**Setting the volume per atom of MoN (NiAs type) through the share of Mo replaced by Nb**

The volume per atom of MoN (NiAs type) should reach 10.08 Å³, within 0.04 Å³. The share of Mo replaced by Nb needed for this is found from PBEsol calculations in the unnamed plane-wave code. Calculations are available only at the following settings: 0, 33.3, 50, 83.3 and 100 %.

At 100 %, the first run yields 10.63 Å³. A value that is too high at an extreme setting leaves one direction open. The search moves to 83.3 %, which gives 10.47 Å³. A linear estimate from the last two runs points to about 43 %. The closest setting available is 50 %, which gives 10.19 Å³. Drawing a straight line through the last two results puts the target near 37 %. At 33.3 %, the nearest setting, the value is 10.05 Å³. This is within the tolerance, which ends the search after four runs.